### The band gap of crystals of three elements: picking a crystal that meets a target

Let us find, among 10 crystals of three elements, one whose band gap is 2.0 eV within 0.1 eV. We calculate the candidates one by one with HSE06 in VASP. A relaxation with r2SCAN provided the crystal structures for these calculations. Each candidate's mean atomic mass is known in advance and listed here.

```
candidate     structure  mean atomic mass (u)
ZrRhAs     half-Heusler                    90
MgSc2Se4         spinel                    61
BaSnS3             P4mm                    70
Al2PN            Pmn2_1                    25
Cu2GeTe3           Imm2                    97
FeBO3              R-3c                    23
Na3TlF6           Fm-3m                    39
AlBAs2             P3m1                    47
CaMgC4             Cmmm                    19
SnSeS        I2_12_12_1                    77
```

For crystals of three elements, earlier results show the mean atomic mass and the band gap mostly moving in opposite directions, so a higher mean atomic mass suggests a smaller band gap. That guides our choice.

Our first calculation is for BaSnS3, and it gives a band gap of 0.0 eV.

Since the result is too low, Na3TlF6 comes next. Its mean atomic mass of 39 u is lower. The calculation gives 5.4 eV.

From the last two results, a straight line points to a mean atomic mass of about 59 u. Among those left, MgSc2Se4 is closest with 61 u. The calculation gives 2.0 eV.

This crystal fits the target, and the search is done.